We determine at what pressure the mean nearest-neighbour distance of Sr2ZrNbO6 (P4/mmm) comes to 2.178 Å within a tolerance of 0.003 Å. The calculations are carried out with AM05 in SIESTA 5.4.2. Runs are available at 0, 5, 10 and 15 GPa and at no other setting.

A first calculation at 0 GPa gives a value of 2.197 Å. As the current result is too high and pressure usually brings the atoms closer together, the search continues on the side this indicates, with 10 GPa. That run gives 2.161 Å. Fitting a straight line to the last two results suggests a setting of about 5.3 GPa. The run at 5 GPa, which is closest to this estimate, gives 2.178 Å. This lies within the tolerance around the target of 2.178 Å, so the search ends here after three runs.